At what share of Al replaced by In does the band gap of AlN (wurtzite) reach 0.852 eV, within 0.200 eV? Calculations with RPBE in Quantum ESPRESSO answer this. Calculations can be done for 0, 25, 50, 75 and 100 % and for no other setting.

The first run, at 25 %, gives 1.361 eV. The value is too high, and one point gives no direction. A second run at 50 % gives 0.904 eV. That is within the tolerance, so no further run is needed. Total: two runs.